How we set the transverse speed of sound of ScAl3O6 (R3) by changing the share of Al replaced by In

We used VASP with PBEsol to work out which share of Al replaced by In gave ScAl3O6 (R3) a transverse speed of sound of 4.4 km/s, allowing 0.1 km/s either way. Only the settings 0, 33.3, 66.7 and 100 % are admissible for the calculations.

To begin with we ran at 100 %, and the result was 3.2 km/s. That first run, at the outermost setting, gave a value that was too low. Nothing lay past it, so we went the other way to 66.7 %, and the result was 3.8 km/s. Joining the last two results with a straight line pointed to about 33 % for the target. The run at 33.3 %, the nearest available setting, gave 4.4 km/s. That landed within the tolerance, which ended the search.

Here are all the runs we just went through, in the order we did them.

```
share replaced (%)  transverse speed of sound (km/s)
100                                              3.2
66.7                                             3.8
33.3                                             4.4
```